Here's a search through 11 sheets that contain gallium for an ionisation energy of 5.76 eV (tolerance 0.03 eV). Each ionisation energy is a PBE+D3(BJ) calculation in CP2K, done one candidate at a time.

The table below lists the band gap of each candidate, as known from earlier calculations.

```
candidate	form	band gap (eV)
Ga2SeS	2 layers	1.724
GaSe	single layer	2.037
GaS	3 layers	1.867
Ga2Te2ICl	2 layers	1.598
Ga4TeSe2S	2 layers	1.338
GaInTeSe	single layer	1.299
Ga8Se7S	single layer	2.040
GaP	single layer	1.156
Ga3TeSe2	2 layers	1.225
LiGaCl4	single layer	3.280
GaTe	4 layers	0.480
```

For sheets that contain gallium, earlier results suggest that those with a larger band gap mostly have a higher ionisation energy too. That helps narrow down which candidate to try.

The first candidate is Ga2Te2ICl, and its ionisation energy comes out at 5.67 eV.

Too low. Moving to a larger band gap, the next candidate is Ga2SeS (1.724 eV), which gives 5.64 eV.

Ga2SeS went in the opposite direction to what the band gap suggested, so the band gap is only a rough guide. Since the result is below the target, I picked a crystal with a larger band gap, GaS with 1.867 eV, and got 5.74 eV.

It's within the tolerance, so this is the one. Total: three runs.